This memo reports a search for the pressure at which ZrS2 (CdI2 type) has a volume per atom of 21.4 Å³, to within 0.1 Å³. All runs use PBE+D3(BJ) in the unnamed code. Only the following settings can be checked: 0, 0.3, 0.7, 3 and 10 GPa.

Run 1 was made at 0 GPa and gave 21.8 Å³. The value so far is too high. Since pressure lowers the volume per atom, the next run moves to 0.7 GPa, which gives 21.4 Å³. That is within tolerance of the target, so the search stops here.